# NbMoSe3S (P3m1): determination of the biaxial strain in the (0001) plane required for a specified volume per atom

At what biaxial strain in the (0001) plane does NbMoSe3S (P3m1) have a volume per atom of 18.80 Å³, within 0.10 Å³? This is determined by calculation, using PBE+D3(BJ) in VASP. Calculations can only be run at the following settings: -3, -1.5, 0, +1.5 and +3 %.

The first run, at 0 %, gives 19.78 Å³.

The value so far is too high. Since stretching a crystal usually gives it more volume, the next setting is -3 %, on the side this indicates. It gives 18.84 Å³. That is close enough to the target, and the search stops at this point.